The aim is to identify, among 10 films that contain lead, a crystal with a band gap within 0.10 eV of 1.25 eV. The band gap is obtained with r2SCAN in VASP for a single candidate at a time. Earlier calculations provide the mean nearest-neighbour distance for every candidate. These values are given in the following table.

| candidate | crystal structure | film | mean nearest-neighbour distance (Å) |
|---|---|---|---|
| Pb2SeS(100) | P4/nmm | 8.6 Å | 2.796 |
| ZnPbS2(11-20) | R3m | 3.9 Å | 2.363 |
| Ca2PbO4(010) | Pbam | 4.9 Å | 2.181 |
| PbSe(110) | rock salt | 13.2 Å | 2.883 |
| Cd2Pb3Se5(010) | C2/m | 6.0 Å | 2.769 |
| PbF2(001) | P4_12_12 | 10.0 Å | 2.318 |
| Pb3Se2S(11-20) | P-3m1 | 4.3 Å | 2.772 |
| CaCdPb(10-10) | P-62m | 20.0 Å | 3.088 |
| PbSO3(010) | P2_1/m | 10.6 Å | 1.717 |
| BaPb3(0001) | R-3m | 22.6 Å | 3.374 |

Among films that contain lead, a larger mean nearest-neighbour distance has generally gone together with a smaller band gap in earlier results, and the search makes use of this.

1. Pb2SeS(100) is calculated first and gives 1.43 eV.
2. This is too high, so a crystal with a larger mean nearest-neighbour distance is taken next: PbSe(110), whose mean nearest-neighbour distance is 2.883 Å. It gives 1.21 eV.

This crystal is the one sought, and the search concludes after two runs.